Which of 10 crystals that contain lanthanum has an elastic constant C11 of 55.2 GPa, within 10.0 GPa? We calculate the elastic constant C11 one candidate at a time with PET-OMat-S in UPET.

Earlier calculations give the mean nearest-neighbour distance of each candidate, listed below.

| candidate | mean nearest-neighbour distance (Å) |
|---|---|
| SrLaBi (I4/mmm) | 3.483 |
| La3MnAl2O9 (P4/mmm) | 2.066 |
| KLaSn2S6 (P4/mmm) | 2.721 |
| LaHfTaO6 (P312) | 2.069 |
| LaMgTl (P-62m) | 3.148 |
| LaAlBi2O6 (R3) | 2.090 |
| LaTlSe2 (R-3m) | 3.121 |
| LaFeBi2O6 (R3) | 2.165 |
| La2FeCoO6 (Fm-3m) | 2.075 |
| LaEuV2O8 (I-4m2) | 1.862 |

For crystals that contain lanthanum, earlier results suggest a simple guide: a larger mean nearest-neighbour distance usually comes with a lower elastic constant C11.

We start with LaMgTl, whose elastic constant C11 comes out as 72.3 GPa.

That is too high, so the next candidate should have a larger mean nearest-neighbour distance: SrLaBi, with 3.483 Å. It gives 48.6 GPa.

That matches the target of 55.2 GPa, so this is the crystal we were looking for, found after two runs.